## Finding the strain along [100] under uniaxial stress that gives TiCrCN (P4/mmm) a chosen density

This section looks for the strain along [100] under uniaxial stress that gives TiCrCN (P4/mmm) a density of 6.015 g/cm³, allowing a tolerance of 0.004 g/cm³. The calculations were carried out with LDA in VASP. Because the available runs cover just -3, -2, -1 and 0 %, the question can only be answered to the resolution of these settings.

The search began with a run at -3 %, giving 6.044 g/cm³. It is known that stretching a crystal usually lowers its density. As the result up to this point was too high, this pointed towards -2 %, which gave 6.013 g/cm³. This is within the tolerance, so the search ended here.